Which of the films with (010) faces has the wanted electron affinity

Calculations with PBE in CP2K are used to find which of 10 films with (010) faces reaches an electron affinity of 2.72 eV, within 0.06 eV. We go through the candidates one by one.

We start from values found in earlier calculations. The following table gives the band gap for each candidate.

```
candidate        crystal structure    film  band gap (eV)
Sc2GeTe3Se(010)               Imm2   8.8 Å          0.499
Al2GaSb3(010)                 Imm2  19.8 Å          0.612
AlGaIn2Sb4(010)                 Cm   4.5 Å          1.123
SrSiN2(010)                 P2_1/c  10.9 Å          2.049
AlGaInP3(010)                   Cm   4.0 Å          2.090
PbCO3(010)                    Pnma   5.2 Å          3.701
HfGeN2O(010)                    Cc   9.3 Å          1.670
LaBO3(010)                  P2_1/m   5.1 Å          3.752
Al2GaP3(010)                  Imm2   5.8 Å          0.615
Ga3AlN4(010)                    Cm   4.8 Å          1.356
```

For films with (010) faces, earlier results suggest a pattern. Where the band gap is larger, the electron affinity is mostly smaller. We let this guide the search. We start the search with AlGaIn2Sb4(010) and obtain 3.84 eV. The value is above the target. We therefore choose AlGaInP3(010), which has a larger band gap of 2.090 eV, and obtain 3.80 eV. Too high. To bring the value down, we move to a larger band gap. The next candidate is PbCO3(010) with 3.701 eV, and it gives 2.94 eV. We are above the target, so the next crystal should have a larger band gap. LaBO3(010) fits, with 3.752 eV, and gives 2.71 eV. This is within the tolerance of the target, so this crystal is the one we were looking for.